Which strain along [0001] under uniaxial stress gives SiC (wurtzite) a density of 3.12 g/cm³, allowing 0.01 g/cm³? The answer comes from calculations with revPBE, run in GPAW. Runs can only be done at -2.4, -1.2, 0, +1.2 and +2.4 %. Nothing in between is available.

We start at -2.4 % and obtain 3.18 g/cm³.

The value so far is too high. Since stretching a crystal usually lowers its density, the next run moves to -1.2 %, which gives 3.15 g/cm³.

From a linear estimate through the last two points, the target lies near 0.0 %. The closest available setting, 0 %, yields 3.11 g/cm³.

This lies within the tolerance, and the search ends.